Tuning the minimum direct gap of GeSnN2 (Ima2) by biaxial strain in the (010) plane

Calculations with PBE in VASP are used to find the biaxial strain in the (010) plane at which the minimum direct gap of GeSnN2 (Ima2) comes to 1.324 eV, to within 0.020 eV. Calculations are available only at -3, -1.5, 0, +1.5 and +3 %.

Initially, a run is made at 0 %. It returns 1.539 eV. The value is higher than the target. To establish which way to proceed, a second calculation is performed at +3 %, which yields 1.677 eV. A linear estimate from the last two runs places the target at about -4.7 %. The run is made at -3 %, the nearest available setting, and gives 1.323 eV. This satisfies the tolerance. The search therefore ends, having required three runs in total.